The aim is to find the share of As replaced by P at which the longitudinal speed of sound of Al2Ga2InAs5 (Cm) equals 5.8 km/s to within 0.1 km/s. Calculations were performed with MACE-MPA-0 in MACE. Within this data set, the setting takes the values 20, 60, 80 and 100 % only.

The search starts at 80 %, with a result of 6.0 km/s. Since the result exceeds the target and one run does not indicate the direction, a second calculation was made at 100 %. It yields 6.3 km/s. The last two results, connected by a straight line, meet the target at about 67 %. At 60 %, the closest available setting, the result is 5.7 km/s. The deviation from the target of 5.8 km/s is within the tolerance, and the search ends after three runs.